The aim of this series is to determine at which biaxial strain in the (001) plane the volume per atom of Al4Ni2IrRu (Pmm2) reaches 13.028 Å³, within 0.020 Å³. Calculations with PBEsol in CP2K 2026.2 are used to answer this. The available settings are limited to 0, +0.75, +1.5 and +2.25 %, and calculations at intermediate values are not possible.

The initial run was made at 0 % and produced 12.666 Å³. It is established that stretching a crystal usually gives it more volume. Given that the value so far is too low, the next setting to examine is +0.75 %, and its result is 12.787 Å³. A linear estimate from the last two results places the target at about +2.24 %. The run was made at +2.25 %, the closest setting available, and yielded 13.023 Å³. This value agrees with the target of 13.028 Å³ within the tolerance, and the search ends here.